# Pressure and the band gap of Al3GaSb4 (P-43m)

We seek the pressure at which Al3GaSb4 (P-43m) has a band gap of 1.791 eV, within 0.010 eV. The answer comes from B3LYP calculations in PySCF 2.15.1. All structures were first relaxed with PBE. The calculations here used those structures. The calculations can be done at 0, 1.5, 3 and 6 GPa only.

We start at 0 GPa. The result is 1.512 eV.

The search started from an extreme setting. That run gave a value that was too low. All remaining settings therefore lie on one side. The next choice was 3 GPa, which gave 1.666 eV.

A linear estimate from the last two runs points to about 5.4 GPa. We run the closest setting, 6 GPa, and get 1.793 eV.

The result lies within the tolerance. No further runs are needed.